Here I looked for the strain along [110] under uniaxial stress that gives TaSiGe (I4mm) a density of 9.907 g/cm³, allowing a deviation of 0.020 g/cm³. All runs used PBE in GPAW. One thing to be aware of is that the setting cannot be varied freely. Runs are possible at -2, -1, 0, +1 and +2 % and at no other values.

A first run at 0 % gives 9.975 g/cm³. The current result is too high, and stretching a crystal usually lowers its density. Putting those two together, the next setting to try was +2 %. It gave 9.820 g/cm³. A straight line through the last two runs reaches the target at about +0.9 %. The nearest setting available is +1 %, which gives 9.898 g/cm³. This is close enough to the target of 9.907 g/cm³, and the search ends after three runs.